Finding the biaxial strain in the (010) plane that gives Mg2SiGeN4 (P2_1) the density we want

The question here is simple: which biaxial strain in the (010) plane gives Mg2SiGeN4 (P2_1) a density of 3.87 g/cm³, to within 0.01 g/cm³? We answer it step by step with PBEsol calculations in VASP 6.6.1. You cannot pick any setting you like, though. A run can be carried out at -1, -0.5, 0, +0.5 and +1 % only.

We begin at 0 %, which gives 3.81 g/cm³. At the moment the value is too low. It helps to recall that stretching a crystal usually lowers its density. Following this, we choose -0.5 %, and the result is 3.83 g/cm³. Using a linear estimate based on the last two runs, the target should lie at about -1.50 %. We try -1 %, the nearest available setting, which gives 3.86 g/cm³. This is near enough to 3.87 g/cm³, so we stop after three runs.